The question is which share of O replaced by N brings the lattice parameter c of ScInSi2O7 (C2) to 4.72 Å, within 0.01 Å. Calculations with PBEsol in VASP 6.6.1 answer it. The available settings are limited to 0, 4.76, 7.14 and 14.29 %.

At 7.14 % the result is 4.75 Å. Above target, direction not yet known. A second run at 4.76 % yields 4.74 Å. Not far enough yet. Continuing in the same direction to 0 %: 4.72 Å. The result lies within tolerance. Total: three runs.